## Looking through crystals that contain indium for a wanted density of states near the Fermi level

Aim: among 10 crystals that contain indium, find one with a density of states near the Fermi level of 0.20 states/eV per atom (tolerance 0.02 states/eV per atom). Each candidate is calculated in turn with r2SCAN+D3(BJ), using VASP 6.6.1. All crystal structures had first been relaxed with PBE.

Known mean atomic mass for all candidates:

| candidate | structure | mean atomic mass (u) |
|---|---|---|
| InCu | P3m1 | 89.2 |
| LiLu2ZnIn2 | P-6m2 | 108.6 |
| In3Sb2P | I4/mmm | 103.2 |
| InBSb2 | R3m | 92.3 |
| Sm3InN | Pm-3m | 116.0 |
| AlInSbN | Pmm2 | 69.4 |
| In2SbAs3 | P-6m2 | 96.0 |
| LiGd2ZnIn2 | P-6m2 | 102.7 |
| InTlSeS | P4/mmm | 107.6 |
| Ga2In3As3N2 | R3m | 73.7 |

Guide for the search: among crystals that contain indium, the mean atomic mass and the density of states near the Fermi level have mostly risen together in earlier results, a higher mean atomic mass going with a higher density of states near the Fermi level.

For LiLu2ZnIn2, taken first, the calculated density of states near the Fermi level is 0.70 states/eV per atom.

Too high, so next a crystal with a lower mean atomic mass: In2SbAs3 (mean atomic mass 96.0 u), which gives 0.42 states/eV per atom.

From a linear estimate the target should lie at a mean atomic mass of about 86.1 u. The nearest candidate still untried is InCu, at 89.2 u, which gives 0.37 states/eV per atom.

That is above the target. Moved to a lower mean atomic mass with Ga2In3As3N2, at 73.7 u. Result: 0.14 states/eV per atom.

Search finished after four runs with no match. On the present results and the search rule, the mean atomic mass wanted lies between 73.7 u and 89.2 u. The untried candidates all fall outside that range. Of those calculated, Ga2In3As3N2 came closest, at 0.14 states/eV per atom.